The target is a density of 4.16 g/cm³, within 0.20 g/cm³. There are 13 crystals that contain yttrium to choose from. Each is calculated in turn with PBE in the unnamed plane-wave code. For each candidate, the known mean atomic mass is shown in the table.

```
candidate     structure  mean atomic mass (u)
YAl3N4            I-42m                    28
YAl3F7            P-6m2                    28
Y2Hf             I4/mmm                   119
Y2Be2N            P-3m1                    42
NaSrYWO6          F-43m                    48
NaYCl6            Fm-3m                    41
Y5F                I4/m                    77
Gd2YN3            P-3m1                    74
Y3Si5             P-62m                    51
Ba2Y       antifluorite                   121
YF                 R-3m                    54
CaYI4            P4/mmm                   106
YPtS2             P-6m2                    87
```

For crystals that contain yttrium, earlier results link the mean atomic mass and the density. A higher mean atomic mass mostly means a higher density. The choice of candidates follows this rule.

1. We start with YAl3N4, which gives 3.81 g/cm³.
2. Too low. A crystal with a higher mean atomic mass is next. NaYCl6 has 41 u and gives 1.70 g/cm³.
3. This goes against the rule of thumb. NaYCl6 moved the result away from the target, so other factors besides the mean atomic mass matter. The search continues. Since the value is too low, we move to a higher mean atomic mass. The candidate is YPtS2 (87 u), which gives 7.41 g/cm³.
4. The last two results, on a straight line, put the target near 61 u in mean atomic mass. The nearest remaining candidate, YF (54 u), gives 4.52 g/cm³.
5. A straight line through the last two results puts the target at a mean atomic mass of about 50 u. Of the candidates left, Y3Si5 comes nearest, with 51 u. It gives 4.29 g/cm³.

This crystal meets the target. The search took five runs.